### A target maximum zone-centre phonon frequency without LO shift among crystals of four elements

A maximum zone-centre phonon frequency without LO shift of 328 cm⁻¹, within 20 cm⁻¹, is sought among 11 crystals of four elements. Candidates are calculated one after another with PBEsol in the unnamed code.

The table lists the candidates with their volume per atom. The values come from earlier calculations.

```
candidate,structure,volume per atom (Å³)
AlIn4Sb2P3,Cm,27.53
AlInAsP,Pmm2,23.99
GaIn5SbN5,P3m1,17.09
CaCoNiSn2,I-4m2,19.69
Ti2VWSi4,Pmm2,14.10
ZrPtRuSi2,I-4m2,15.36
Na4AgBr2F3,Immm,18.24
KNaTa2S6,P4/mmm,22.05
Cs2NaYBr6,Fm-3m,35.33
Lu4BiSbS4,P4/mmm,24.70
Mg2TiSiO6,R3,9.49
```

Earlier results for crystals of four elements suggest a rule. A larger volume per atom mostly comes with a lower maximum zone-centre phonon frequency without LO shift. Candidates were chosen with this in mind. ZrPtRuSi2 is calculated first. Its maximum zone-centre phonon frequency without LO shift comes out as 551 cm⁻¹. This exceeds the target. Lu4BiSbS4 is chosen next, since its volume per atom of 24.70 Å³ is larger. The result is 340 cm⁻¹. This crystal is therefore the one sought.